We have 12 crystals with the rock-salt structure and want one whose mean nearest-neighbour distance is 2.819 Å, give or take 0.040 Å. The mean nearest-neighbour distance is calculated with VASP 6.6.1 at the TPSS level, one crystal at a time. Before we start, here is the mean atomic mass of each candidate, which is known in advance.

| candidate | mean atomic mass (u) |
|---|---|
| KH | 20.05 |
| NbN | 53.46 |
| YbSe | 126.01 |
| MgO | 20.15 |
| InN | 64.41 |
| TaB | 95.88 |
| BiSb | 165.37 |
| SnTe | 123.16 |
| CeN | 77.06 |
| BaSe | 108.15 |
| ScN | 29.48 |
| CeS | 86.09 |

For crystals with the rock-salt structure, earlier results suggest that the mean nearest-neighbour distance is mostly larger where the mean atomic mass is higher. This is our guide in choosing the next candidate.

The first candidate is ScN. Its mean nearest-neighbour distance comes out as 2.256 Å. That falls short of the target, so we choose a candidate with a higher mean atomic mass, namely CeS at 86.09 u. The calculation gives 2.832 Å. The result is near enough to 2.819 Å, and this crystal is the one we wanted.